### The elastic constant C33 of crystals of three elements: picking a crystal that meets a target

Let us find, among 12 crystals of three elements, one whose elastic constant C33 is 182 GPa within 5 GPa. We calculate the candidates one by one with SevenNet-l3i5 in SevenNet 0.13.0. We start from the volume per atom of the candidates, which earlier calculations provide:

```
candidate  structure  volume per atom (Å³)
Zn3Cu2O5         R3m                  12.1
Si5Ge6Sn        P3m1                  23.2
CoNi4Si10     I4/mmm                  13.2
AlGa2As3        P3m1                  23.8
Eu3Te2S        P-3m1                  32.2
TiAlP2         P-4m2                  21.6
InAgAu2        P-6m2                  19.5
LaCo2C2       I4/mmm                  12.5
MoSi2C3         P3m1                  11.3
Ga7As5N2         R3m                  20.0
PdRu2Si3        P4mm                  13.8
ZrMoSe8         P422                  23.9
```

To choose the next candidate, we use a trend from earlier results for crystals of three elements: where the volume per atom is larger, the elastic constant C33 is mostly lower.

Our first calculation is for LaCo2C2, and it gives an elastic constant C33 of 207 GPa. That's above the target. Next is PdRu2Si3, whose volume per atom is larger at 13.8 Å³, and it gives 185 GPa. So this crystal is the one we were looking for.